# Finding the strain along [0001] under uniaxial stress at which MgHfHg6 (P-6m2) has a given mean nearest-neighbour distance

We want the mean nearest-neighbour distance of MgHfHg6 (P-6m2) to be 3.039 Å, within 0.002 Å. The question is which strain along [0001] under uniaxial stress gives this. Calculations with PBE in VASP answer it. Only the following settings can be computed: -2.25, -1.5, -0.75 and 0 %.

The first run is at 0 %. It gives 3.055 Å.

The value so far is too high. We know that stretching a crystal usually moves its atoms apart. So the next setting is −0.75 %, on the side this points to. It gives 3.043 Å.

The last step went the right way, but not far enough. So the next run is at −1.5 %, further on. It gives 3.032 Å.

The settings −1.5 % and −0.75 % are neighbours. The target 3.039 Å lies between their results, but neither result is within the tolerance. The closest is −0.75 %, with 3.043 Å. A straight line between the two results reaches the target at about −1.02 %.

Here are the runs from this exercise, listed in the order they were made.

```
strain (%)  mean nearest-neighbour distance (Å)
0                                         3.055
−0.75                                     3.043
−1.5                                      3.032
```